To find which of 8 crystals of space group P3m1 came to an elastic constant C13 of 86 GPa, within 3 GPa, candidates were calculated singly in UPET 0.3.1 with PET-OMAD-S. The following table lists the mean nearest-neighbour distance of every candidate, as obtained in earlier calculations.

| candidate | mean nearest-neighbour distance (Å) |
|---|---|
| Ge5Sn7 | 2.63 |
| AlNiCu | 2.45 |
| Al4Sb3As | 2.59 |
| ScAl2GaN4 | 1.93 |
| Y3Sc2AlN6 | 2.29 |
| ScAlBN3 | 1.76 |
| In2B2Sb3P | 2.31 |
| Al2GaAs3 | 2.46 |

The choice of candidates followed earlier results for crystals of space group P3m1, in which a larger mean nearest-neighbour distance mostly came with a lower elastic constant C13.

First, In2B2Sb3P was taken, giving an elastic constant C13 of 49 GPa. To raise the value, ScAl2GaN4 was calculated next, its mean nearest-neighbour distance being 1.93 Å and thus smaller. The result was 112 GPa. A candidate with a larger mean nearest-neighbour distance was needed because the result was too high. Y3Sc2AlN6, with 2.29 Å, gave 88 GPa. The search ended here, since this was the crystal that had been sought.